A search was made for the biaxial strain in the (001) plane at which the volume per atom of MgO (rock salt) equals 9.492 Å³ to within 0.020 Å³, using PBE as implemented in Quantum ESPRESSO. Only the settings -2.4, -1.6, -0.8 and 0 % can be examined, as the runs are restricted to these values.

The first calculation, at 0 %, gives 9.596 Å³. It is known that stretching a crystal usually gives it more volume. As the result so far was too high, the search continued with -1.6 %, yielding 9.393 Å³. According to a linear estimate from the last two runs, the target lies near -0.82 %. At -0.8 %, the nearest setting available, the calculation yields 9.493 Å³. That result falls within the tolerance, which brought the search to an end.